To find the biaxial strain in the (100) plane that brings the band gap of SnO2 (rutile) to 2.11 eV (within 0.03 eV), I ran a series of r2SCAN+SOC calculations with the unnamed plane-wave code. The settings available are -3.6, -2.4, -1.2 and 0 %. No other values can be run.

The run at 0 % is the starting point, and it yields 1.78 eV. Since the opening run sat at an extreme of the available settings and fell short, there is only one direction left to go. The next choice is therefore -1.2 %, which gives 1.92 eV.

Drawing a straight line through the last two points puts the target near -2.8 %. The closest setting I can use is -2.4 %, and it gives 2.10 eV. That meets the target within the tolerance, and the search ends here.